# Finding a chosen formation energy in one of the crystals that contain titanium

Which of 15 crystals that contain titanium has a formation energy of −0.73 eV/atom, within 0.10 eV/atom? The formation energy is calculated for one candidate at a time, with PBEsol in the unnamed plane-wave code.

Earlier calculations give the mean nearest-neighbour distance for every candidate. These values are listed here.

```
candidate              mean nearest-neighbour distance (Å)
Ti3Ag (I4/mmm)                                      2.7788
Ti2TaNbW4 (P2/m)                                    2.7306
HfTi4N5 (R-3m)                                      2.1256
TiTa5C6 (P-3m1)                                     2.2056
TiAlCu2 (P4mm)                                      2.5281
TiTaSi4 (Amm2)                                      2.5020
Ti6Ta5NbAl12 (I4/mmm)                               2.8034
Ti6AlSnC2 (Fm-3m)                                   2.2567
Li2TiAl (Heusler)                                   2.6587
ZrHfTi2VN5 (Imm2)                                   2.1305
Ti2PtMoSi4 (Pm)                                     2.4686
Sr2TiGeO6 (P-3m1)                                   2.0746
TiWO5 (Amm2)                                        1.8769
Hf4Ti2SiGeO16 (P-4m2)                               1.8024
Hf3TiC4 (P4/mmm)                                    2.2222
```

Earlier results for crystals that contain titanium show a trend. Those with a larger mean nearest-neighbour distance mostly have a higher formation energy. This guides the choice of the next candidate. The first candidate is TiAlCu2. Its formation energy comes out as −0.21 eV/atom. The result is above the target. Ti2PtMoSi4 has a smaller mean nearest-neighbour distance (2.4686 Å) and is tried next. It gives −0.55 eV/atom. The value is too high, so the search moves to a smaller mean nearest-neighbour distance. Ti6AlSnC2 has 2.2567 Å, and its result is −0.67 eV/atom. This is the crystal the search was for. The search ends.